Target: a density of 10.51 g/cm³, within 0.03 g/cm³, for TiWC (P3m1). Setting varied: biaxial strain in the (10-10) plane. Method: r2SCAN in VASP 6.6.1. No setting other than -2, -1, 0, +1 and +2 % can be run.

At 0 %, the first run yields 10.76 g/cm³. The current value is too high, and stretching a crystal usually lowers its density. This points to +1 % as the next setting. It gives 10.63 g/cm³. A straight line through the last two runs reaches the target at about +1.9 %. The nearest available setting, +2 %, gives 10.49 g/cm³. The value falls within the tolerance, and no further runs are needed.